The minimum direct gap of NaAuC2N2 (R-3) depends on the biaxial strain in the (0001) plane. Runs with r2SCAN in VASP 6.6.1 are used to find where it comes to 1.810 eV, within 0.010 eV. Runs can only be done at -1, -0.5, 0, +0.5 and +1 %. Nothing in between is available.

The first run, at 0 %, gives 1.754 eV.

With the value too low and no trend from one run, the next calculation at +1 % gives 1.868 eV.

A straight line through the last two runs reaches the target at about +0.49 %. The nearest available setting is +0.5 %, which gives 1.811 eV.

That is close enough to the target of 1.810 eV, so the search stops here after three runs.